Which of 10 crystals that contain cadmium has a volume per atom of 20.1 Å³, within 0.5 Å³? The candidates were calculated one at a time with PBE in the unnamed code to answer this.

For every candidate, the table below gives the mean atomic mass, which was known beforehand.

```
candidate     structure  mean atomic mass (u)
Be3CdTe4          P-4m2                  81.2
CdTeS4           I4/mmm                  61.4
Cd3Hg2S5            R3m                  89.9
Zn2CdTe3         P6_3mc                 104.3
MgCd3S4            Cmmm                  61.2
CdHgS2            P-6m2                  94.3
MgCd5Se6          P-3m1                  88.3
Cd2P       antifluorite                  85.3
CdTe           P4_2/mnm                 120.0
Be2Cd            P6/mmm                  43.5
```

Earlier results for crystals that contain cadmium show that those with a higher mean atomic mass mostly have a larger volume per atom, and this guided the choice of candidates.

CdTeS4 is taken first, and its volume per atom comes to 22.5 Å³. Since the result lies above the target, the next candidate has a lower mean atomic mass. It is MgCd3S4, at 61.2 u, and it gives 20.1 Å³. This crystal meets the target within the tolerance and ends the search.